### Finding the biaxial strain in the (100) plane that gives Cu3SbS4 (I-42m) a chosen in-plane stress

We ask at which biaxial strain in the (100) plane the in-plane stress of Cu3SbS4 (I-42m) reaches 1.851 GPa, within 0.200 GPa, and answer with PET-OMat-S calculations in UPET 0.3.1. Here the calculation accepts only a few settings, namely -3, -1.5, +1.5 and +3 %.

We start with +1.5 % and obtain 0.977 GPa.
The value so far is too low. Since more stretching needs more tensile stress, we move to +3 %, which gives 1.980 GPa.
We are now within the tolerance, so no further run is needed. The search takes two runs in total.
For exactly 1.851 GPa, interpolation between the runs suggests about +2.81 %.